## Minimum direct gap of SiGe (wurtzite) as a function of thickness of a hydrogen-capped film with (11-20) faces

We want to know the thickness of a hydrogen-capped film with (11-20) faces at which SiGe (wurtzite) has a minimum direct gap of 1.657 eV, to within 0.050 eV. The runs below were done with PBEsol in VASP. Before these calculations, all structures had been relaxed with PBE. Results can be looked up for the settings 5.9, 7.9, 9.9 and 11.9 Å, but not for any intermediate setting.

We start at 5.9 Å, which gives 2.455 eV. With the first run at the edge of the range and its value too high, there is just one direction left. We continue with 9.9 Å and obtain 1.624 eV. With this result the target of 1.657 eV is met, and the search ends.